The maximum zone-centre phonon frequency without LO shift of CdI2 (single layer) should come to 147.50 cm⁻¹, give or take 0.50 cm⁻¹. We vary the biaxial strain in its plane and compute the maximum zone-centre phonon frequency without LO shift with WC in SIESTA. The available settings are 0, +0.75, +1.5 and +2.25 %. No other settings can be run.

A first calculation at 0 % returns 156.94 cm⁻¹. After a first run at the end of the range that came out too high, only one direction is left. +1.5 % gives 150.48 cm⁻¹. A linear estimate from the last two runs points to about +2.19 %. We run the nearest setting, +2.25 %, and get 147.59 cm⁻¹. That matches 147.50 cm⁻¹ within the tolerance, and the search is done.